For Ba2TiSnO6 (P4/mmm), which biaxial strain in the (001) plane brings the mean nearest-neighbour distance to 2.1874 Å? We accept a result within 0.0007 Å. Calculations are done with rigid-ion Morse, using LAMMPS 22 Jul 2025. Only 0, +0.8, +1.6 and +2.4 % can be used as settings.

The search begins at 0 %, where the value is 2.1731 Å. We try +1.6 % next, because the value is too low and stretching a crystal usually moves its atoms apart. The run gives 2.1846 Å. Right direction, too short a step. Next run: +2.4 %. Result: 2.1874 Å. This meets the target of 2.1874 Å. The search took three runs.

All runs so far are collected in the table below, in order.

```
strain (%)  mean nearest-neighbour distance (Å)
0                                        2.1731
1.6                                      2.1846
2.4                                      2.1874
```